I wanted to know at which biaxial strain in the (0001) plane the volume per atom of CrMo7N8 (P3m1) reaches 9.964 Å³, within 0.030 Å³. I answered this with calculations using PBEsol in Quantum ESPRESSO 7.5. Calculations are possible at 0, +1.2, +2.4 and +3.6 % only, and at no other setting.

At 0 %, the first run gives 9.595 Å³. The current value is too low. From physics, stretching a crystal usually gives it more volume. The next setting is therefore +1.2 %, and there the value is 9.752 Å³. Drawing a straight line through the last two points puts the target at about +2.8 %. At +2.4 %, the closest available setting, the result is 9.902 Å³. Not yet far enough, though in the right direction. At +3.6 % the result is 10.050 Å³. The search ends here without a match. +2.4 % and +3.6 % are neighbours among the available settings, and 9.964 Å³ lies between their results. Neither result is within the tolerance. Of the two, +2.4 % comes closest with 9.902 Å³. A linear interpolation places the target at about +2.9 %.